For Ga2AsP (P3m1), the biaxial strain in the (0001) plane giving a minimum direct gap of 1.23 eV, within 0.04 eV, was sought. The runs used r2SCAN in VASP. Runs were available for 0, +1.5, +3 and +4.5 %, and only for these.

Starting at 0 %, the calculation returned 1.43 eV.

With the first run at the end of the range and its value too high, only one direction was left to search. The run at +1.5 % followed and returned 1.22 eV. This lay close enough to 1.23 eV, and the search was ended after two runs.